Among 12 crystals that contain selenium, we look for one with a bulk modulus of 35.8 GPa ± 1.0 GPa. Candidates are calculated one by one with PET-OMat-S+D3(BJ) in UPET. Known formation energies of the candidates, from earlier calculations:

| candidate | structure | formation energy (eV/atom) |
|---|---|---|
| Zn4TeSe2S | Pm | -0.62 |
| Zn2TeSe | I-42d | -0.51 |
| Cd4TeSeS2 | Cm | -0.54 |
| W5Se4S6 | Cm | -0.79 |
| TiSnSeS3 | P3m1 | -0.88 |
| Mg4Te2SeS | Pm | -1.05 |
| Mg5ZnHg2Se4S4 | P1 | -0.97 |
| Bi6Te3Se4S2 | Cm | -0.32 |
| ScSbSe3 | Pnma | -0.96 |
| GaIn5Te2Se4 | Cm | -0.41 |
| GaInSe2 | P6_3mc | -0.50 |
| TeSe11 | C2 | 0.00 |

For crystals that contain selenium, a higher formation energy has mostly gone with a lower bulk modulus in earlier results, and the choice follows this.

The first candidate is Cd4TeSeS2. Its bulk modulus comes out as 49.7 GPa. To lower the result, the next crystal has a higher formation energy: Bi6Te3Se4S2, -0.32 eV/atom, giving 36.4 GPa. This crystal meets the target 35.8 GPa, and the search ends.